Share of Se replaced by S as a control parameter for the density of CsYHgSe3 (Cmcm)

The density of CsYHgSe3 (Cmcm) was calculated with SIESTA at the vdW-DF-cx level for several values of the share of Se replaced by S, until a value of 5.212 g/cm³ was reached within 0.040 g/cm³. The available settings are restricted to 0, 16.7, 50, 83.3 and 100 %.

A value of 5.919 g/cm³ resulted from the initial run at 16.7 %. A second run at 0 % was made to determine the direction, since the first value was too high. It yielded 6.010 g/cm³. The result moved away from the target. A run at 50 %, on the other side, gave 5.572 g/cm³. From a straight line through the two most recent points, the target is expected at about 91 %. The run at 83.3 %, the nearest available setting, yielded 5.320 g/cm³. A linear estimate from the previous two runs suggests 98 %. Accordingly, 100 % was chosen as the nearest available setting, yielding 5.217 g/cm³. The deviation from the target of 5.212 g/cm³ is smaller than the tolerance, and the search was stopped at this point.